## Tuning the in-plane stress of ThTc2Si2 (I4/mmm) by biaxial strain in the (001) plane

The question is at which biaxial strain in the (001) plane the in-plane stress of ThTc2Si2 (I4/mmm) reaches -1.8 GPa, within 0.2 GPa. Calculations with r2SCAN+SOC in the unnamed plane-wave code answer it. Only the settings -1.6, -0.8, +0.8 and +1.6 % are available for runs.

Starting at +1.6 % gives a value of 2.8 GPa. The result up to now is too high. The relevant fact is that more stretching needs more tensile stress. This points toward +0.8 %. At +0.8 % the value is 1.2 GPa. A straight line through the two latest points reaches the target at roughly -0.70 %. The setting -0.8 % comes closest. The run there gives -0.8 GPa. A linear estimate from the last two runs puts the target near -1.60 %. The run is made at -1.6 %, the closest setting. The result is -1.7 GPa. The result matches the target of -1.8 GPa within the tolerance. The search stops after four runs.

The table below lists all runs in the order in which they were made.

| strain (%) | in-plane stress (GPa) |
|---|---|
| 1.6 | 2.8 |
| 0.8 | 1.2 |
| -0.8 | -0.8 |
| -1.6 | -1.7 |